Finding the biaxial strain in the (0001) plane at which Al2O3 (R3m) reaches a target maximum zone-centre phonon frequency without LO shift

For Al2O3 (R3m), we searched for the biaxial strain in the (0001) plane yielding a maximum zone-centre phonon frequency without LO shift of 987 cm⁻¹ within 6 cm⁻¹, with each run calculated at the PET-OMAD-S level in UPET 0.3.1. Runs can be carried out only at -3, -2, -1 and 0 %, with no intermediate settings.

The first run, at -2 %, gives 949 cm⁻¹. This falls below the target, so a second run at -3 % was needed to see which way to proceed, and it gives 989 cm⁻¹.

Since this is within the tolerance, the search is complete after two runs. Interpolated between the runs, the setting giving precisely 987 cm⁻¹ lies at about -2.95 %.